Calculations with PET-MAD-S 1.6 in UPET were used to determine the biaxial strain in the (001) plane for which LiAu3 (I4/mmm) reaches a mean nearest-neighbour distance of 2.858 Å, within 0.003 Å. The available runs are restricted to 0, +0.75, +1.5 and +2.25 %, and intermediate settings were not computed.

Starting at 0 %, we obtain 2.818 Å.

Given that stretching a crystal usually moves its atoms apart, a value that is too low points toward +0.75 %, and the run there gave 2.839 Å.

By a linear estimate from the last two results the target lies near +1.43 %, so the next run was at +1.5 %, the closest available, giving 2.860 Å.

The target, 2.858 Å, is thus reached within the tolerance after three runs, and the search ends.

A complete list of these runs, in the order in which they were made, is given in the table that follows.

```
strain (%),mean nearest-neighbour distance (Å)
0,2.818
0.75,2.839
1.5,2.860
```